### Pressure as a means of adjusting the c-axis product of resistivity and mean free path of NbN (WC type)

We sought the pressure at which the c-axis product of resistivity and mean free path of NbN (WC type) reaches 68.472 ×10⁻¹⁶ Ω m², within 0.400 ×10⁻¹⁶ Ω m², using PBEsol calculations in Quantum ESPRESSO 7.5. The calculations are limited to 0, 3, 6, 9 and 12 GPa.

We started at 6 GPa and obtained 69.922 ×10⁻¹⁶ Ω m². The value was too high, but one run cannot show the direction. We therefore ran a second calculation at 9 GPa and obtained 68.367 ×10⁻¹⁶ Ω m².

This meets the tolerance. In total, the search required two runs. From interpolation between the runs, exactly 68.472 ×10⁻¹⁶ Ω m² corresponds to about 8.80 GPa.